We have 10 films with (0001) faces and want one with a work function of 4.7 eV, within 0.1 eV. The work function is calculated for one candidate at a time, with PBEsol using Quantum ESPRESSO.

For each candidate, the mean nearest-neighbour distance is known from earlier calculations:

```
candidate     crystal structure                    film  mean nearest-neighbour distance (Å)
VSi2(0001)               P6_422                  12.6 Å                                2.465
In3Ni2(0001)              P-3m1                   5.3 Å                                2.650
Y(0001)                       –  11 Å, Y at the surface                                3.432
La(0001)               P6_3/mmc                  14.7 Å                                3.546
WPb2(0001)               P6_222                   5.0 Å                                2.793
MgAl2(0001)           CdI2 type                  21.5 Å                                2.901
In(0001)               P6_3/mmc                  19.0 Å                                3.263
BaPb3(0001)                R-3m                  22.6 Å                                3.356
Co(0001)                    hcp                  11.9 Å                                2.402
Ru(0001)                    hcp                   8.5 Å                                2.570
```

The choice is guided by earlier results for films with (0001) faces. In these, a larger mean nearest-neighbour distance mostly comes with a smaller work function.

1. Our first choice is MgAl2(0001), and its work function turns out to be 4.1 eV.
2. Below the target: a smaller mean nearest-neighbour distance is needed, and Ru(0001), at 2.570 Å, gives 5.2 eV.
3. A linear estimate from the two most recent results suggests a mean nearest-neighbour distance of roughly 2.720 Å. The closest candidate left is In3Ni2(0001), at 2.650 Å, which yields 4.3 eV.

After three runs, it is worth taking stock. The rule behind the search, together with the values computed so far, places the wanted mean nearest-neighbour distance between 2.570 Å and 2.650 Å. None of the candidates left to try has a value in that interval, so the search stops at this point. Of the crystals computed, In3Ni2(0001) came closest, at 4.3 eV.